Find, among 12 crystals of space group P-3m1, one with a product of resistivity and mean free path of 16.889 ×10⁻¹⁶ Ω m² within 0.500 ×10⁻¹⁶ Ω m². Each candidate is calculated in turn with r2SCAN in the unnamed plane-wave code. Start from volume per atom, known for each candidate from earlier calculations.

| candidate | volume per atom (Å³) |
|---|---|
| LaAl2Ga2 | 22.9 |
| Ga3Ag2 | 18.7 |
| WMo2 | 15.7 |
| In2AgAu2 | 21.2 |
| Ti3C2 | 12.1 |
| TiPdTe4 | 27.7 |
| NiCuSn2 | 17.7 |
| CoAuSn2 | 19.3 |
| Pt2Si3 | 16.0 |
| PtRh | 14.6 |
| Nb2Mo | 17.1 |
| HfTi2CN2 | 10.5 |

Use the trend found earlier for crystals of space group P-3m1: a larger volume per atom mostly means a larger product of resistivity and mean free path.

First, PtRh. Its product of resistivity and mean free path comes out as 5.040 ×10⁻¹⁶ Ω m².

To bring the value up, we choose a larger volume per atom. CoAuSn2 has 19.3 Å³ and gives 10.315 ×10⁻¹⁶ Ω m².

Too low, so the next pick has a larger volume per atom: LaAl2Ga2, 22.9 Å³, giving 16.890 ×10⁻¹⁶ Ω m².

This crystal meets the tolerance and ends the search.